Determination of the pressure that gives SiGe5 (I-4m2) the required mean nearest-neighbour distance

This section describes a search for the pressure that brings the mean nearest-neighbour distance of SiGe5 (I-4m2) to 2.3876 Å, within 0.0030 Å. All runs use PET-OMAD-S in UPET 0.3.1. Runs can be carried out at 0, 1.5, 3 and 4.5 GPa only.

At 0 GPa, the starting point, the calculation returns 2.4281 Å.
The present value is too high. As pressure usually brings the atoms closer together, the appropriate next setting is 3 GPa. The calculation at this setting gives 2.3956 Å.
The direction of the last step was correct, though the target was not yet reached. A run at 4.5 GPa, further along, yields 2.3815 Å.
Since 3 GPa and 4.5 GPa are neighbours and their results fall on either side of 2.3876 Å without meeting the tolerance, no further setting remains to be tried. Of the two, 4.5 GPa comes closest, with 2.3815 Å. Interpolating linearly gives an estimate of about 3.9 GPa.